This section looks for the pressure at which the lattice parameter a of V (bcc) is 2.9465 Å, within 0.0050 Å. All runs use PBE in VASP. The accessible settings are limited to 0, 5, 10 and 20 GPa, and no intermediate values can be run.

A first run at 0 GPa yields 2.9969 Å. It is known that pressure usually shortens the lattice parameters. With the current value too high, the search moves to 5 GPa, and the run returns 2.9710 Å. From a linear estimate through the last two runs, the target lies near 9.7 GPa. The run at 10 GPa, the closest available, gives 2.9476 Å. This meets the target of 2.9465 Å within the tolerance, and no further runs are needed after three runs.